Selecting from crystals that contain tellurium by mean nearest-neighbour distance

Search over 10 crystals that contain tellurium for a mean nearest-neighbour distance of 1.975 Å, within 0.050 Å. One r2SCAN calculation per candidate, run in VASP. Candidates with their known mean atomic mass:

```
candidate,mean atomic mass (u)
BeTeO4 (I-4),33
Ti5Te4 (I4/m),83
Na4Ag4Te2SeS (I4mm),74
LaYTe2O2 (Aea2),86
RbYTeO (Pmm2),79
SrCaTe2 (R-3m),96
LaCrTeO6 (P-31c),46
In3Tl5Te4 (P3m1),156
NbAg3Te3S (R3m),104
Mg2Cd2Te2SeS (Pmm2),80
```

For crystals that contain tellurium, earlier results link mean atomic mass and mean nearest-neighbour distance: where the mean atomic mass is higher, the mean nearest-neighbour distance is mostly larger as well. This sets the order of the search. The search starts at Na4Ag4Te2SeS, which gives a mean nearest-neighbour distance of 2.861 Å. To bring the value down, BeTeO4 is chosen for its lower mean atomic mass (33 u). Result: 1.657 Å. From the last two results on a straight line, the target lies at about 44 u in mean atomic mass. The run on LaCrTeO6 (46 u) gives 1.993 Å. That is within the tolerance around the target of 1.975 Å, so this crystal is the answer. The search took three runs.